This section describes a search for the pressure that brings the mean nearest-neighbour distance of TaNbN2 (P-6m2) to 2.1864 Å, within 0.0010 Å. All runs use PBEsol in Quantum ESPRESSO 7.5. Runs can be carried out at 0, 3, 6 and 12 GPa only.

At 0 GPa, the starting point, the calculation returns 2.1919 Å. The present value is too high. As pressure usually brings the atoms closer together, the appropriate next setting is 6 GPa. The calculation at this setting gives 2.1802 Å. A linear estimate based on the last two results places the target near 2.8 GPa. The run is made at the closest available setting, 3 GPa, and yields 2.1859 Å. As this lies within the tolerance, the search terminates here.